**The mean nearest-neighbour distance across crystals that contain copper and a match to the target**

To find which of 11 crystals that contain copper has a mean nearest-neighbour distance within 0.02 Å of 1.97 Å, I calculated the candidates in turn with PET-OMat-S, using UPET.

For guidance I used the known mean atomic mass of each candidate, given in this table.

| candidate | structure | mean atomic mass (u) |
|---|---|---|
| AlGaCu2Se4 | I-4 | 67 |
| Cr2Cu2C | P4/mmm | 49 |
| BeCuP | P4/nmm | 35 |
| LaCoCuSi2 | I-4m2 | 64 |
| Cu5Pt | Pmmm | 85 |
| Al6Co2CuPt3 | Pmm2 | 77 |
| Cu5Se2S3 | R3m | 57 |
| Cu2PdRh3 | P-62m | 90 |
| CuF2 | rutile | 34 |
| In3Cu2Sn | Amm2 | 98 |
| Cu3CS | Amm2 | 47 |

Earlier results for crystals that contain copper show that those with a higher mean atomic mass mostly have a larger mean nearest-neighbour distance, so I used that to guide my choice. The first candidate was Al6Co2CuPt3. Its mean nearest-neighbour distance is 2.54 Å. That was too high. I tried CuF2 next, with a mean atomic mass of 34 u, which is lower, and found 1.96 Å. So this one fits, and I did not need to look further.